Calculations with LDA in VASP 6.6.1, done one candidate at a time, are used to find which of 10 crystals of space group Pm-3m has a volume per atom of 14.55 Å³ within 1.00 Å³.

Below, the candidates appear with their mean atomic mass, which is known in advance.

```
candidate  mean atomic mass (u)
CaB6                         15
Sn4TeSe3                    105
Mn                           55
Ru                          101
LaB6                         29
Zr3TiO8                      37
Os                          190
La3AlAs                     104
Lu3PbC                      149
La3AlSb                     113
```

Among crystals of space group Pm-3m, a higher mean atomic mass has mostly gone with a larger volume per atom in earlier results, and the search uses this to choose. Zr3TiO8 comes first. Its volume per atom is 10.20 Å³. With the result too low, Mn is chosen for its higher mean atomic mass of 55 u. It returns 11.12 Å³. From a linear estimate the target lies near a mean atomic mass of 122 u. Among the candidates left, La3AlSb at 113 u is closest. It returns 40.09 Å³. Too high a value calls for a lower mean atomic mass. The candidate Ru, with 101 u, is calculated next and gives 15.02 Å³. That value meets the target of 14.55 Å³, so this crystal is the one looked for.